## Identifying, among point defects in crystals that contain oxygen, a crystal with a given defect formation energy

To find which of 12 point defects in crystals that contain oxygen reaches a defect formation energy of 3.34 eV to within 0.70 eV, candidates were calculated in turn using PBE as implemented in CP2K 2026.2.

The table below lists the candidates together with their outward shift of the neighbours, taken from earlier calculations.

| candidate | crystal structure | defect | mean outward shift of neighbours (Å) |
|---|---|---|---|
| Ba2ZrHfO6 | Fm-3m | Hf vacancy, cell of 39 atoms | 0.1 |
| ReTcO6 | P4/mmm | Tc vacancy, cell of 31 atoms | 0.1 |
| GeSn3O8 | P2/m | Ge-on-Sn antisite (site 1 of 2), cell of 24 atoms | -0.1 |
| HfTi3O8 | Pm | O vacancy (site 6 of 8), cell of 23 atoms | -0.1 |
| Hf3SnO8 | P-43m | O vacancy (3-fold site), cell of 23 atoms | 0.1 |
| Zr2HfTiO8 | P-42m | Zr vacancy, cell of 23 atoms | 0.2 |
| SrCaRu2O6 | Amm2 | O vacancy (site 4 of 4), cell of 29 atoms | 0.0 |
| PbTiO3 | P4mm | O vacancy (1-fold site), cell of 29 atoms | 0.1 |
| SiGeO4 | C222_1 | O vacancy (site 1 of 2), cell of 23 atoms | -0.3 |
| ZrTiPb2O6 | Imm2 | Zr-on-Ti antisite, cell of 40 atoms | 0.1 |
| La2BiO2 | I4/mmm | La vacancy, cell of 24 atoms | 0.2 |
| ZrHfO4 | Pc | O vacancy (site 2 of 4), cell of 23 atoms | 0.0 |

For point defects in crystals that contain oxygen, earlier calculations indicate that the defect formation energy is mostly higher where the outward shift of the neighbours is larger. The search made use of this. A calculation for the La vacancy in La2BiO2, the first candidate, yields 6.77 eV. The value being too high, the search turns to the Hf vacancy in Ba2ZrHfO6, which has a smaller outward shift of the neighbours (0.1 Å). Its calculated value is 16.78 eV. With the Hf vacancy in Ba2ZrHfO6, the result moved away from the target despite the rule of thumb, a sign that the outward shift of the neighbours does not account for everything. Since the value exceeds the target, the next candidate is the O vacancy in SiGeO4, whose outward shift of the neighbours is smaller at -0.3 Å. Its result is 3.61 eV. This crystal is therefore the one that was sought, and the search ended there.